**Locating a given density of states near the Fermi level among crystals of two elements**

This record addresses the following question: which of 12 crystals of two elements has a density of states near the Fermi level of 0.435 states/eV per atom, within 0.020 states/eV per atom? The density of states near the Fermi level is calculated for one candidate at a time with WC in SIESTA. Prior to these calculations, all structures had been relaxed using LDA. The candidates and their known mean atomic mass are as follows.

```
candidate	structure	mean atomic mass (u)
WMo	Cmmm	139.90
FeNi3	Cu3Au type	57.98
Hf2Si	I4/mcm	128.35
HfN	rock salt	96.25
WMo	Cmm2	139.90
TiN	rock salt	30.94
Re2B	I4/mcm	127.74
WMo	R-3m	139.90
TiSi2	Fddd	34.68
TiSi	Pnma	37.98
CuSn	NiAs type	91.13
TiAg	P4/nmm	77.87
```

For crystals of two elements, earlier results indicate that mean atomic mass and density of states near the Fermi level mostly rise together. Candidates with a higher mean atomic mass are therefore expected to have a higher density of states near the Fermi level. The search starts with WMo (Cmm2), which gives 0.517 states/eV per atom. As the result exceeds the target, the next candidate should have a lower mean atomic mass. Re2B, with 127.74 u, yields 0.424 states/eV per atom. This value lies within the tolerance, which identifies the crystal sought. The search stops after two runs.